At which strain along [010] under uniaxial stress does the transverse strain of Hf3SiO8 (Immm) reach −0.11 % within 0.02 %? Determined by calculations with SevenNet-0 in SevenNet. Calculations can be run at -1.6, -0.8, +0.8 and +1.6 % and at no other settings.

The first run, at +1.6 %, gives −0.18 %.

As a crystal that is stretched in one direction usually shrinks across it, a value that is too low points to −0.8 %. That run gives 0.10 %.

A straight line through the last two results points to about +1.00 %. The nearest setting, +0.8 %, gives −0.10 %.

The search is complete after three runs, as this result lies within tolerance.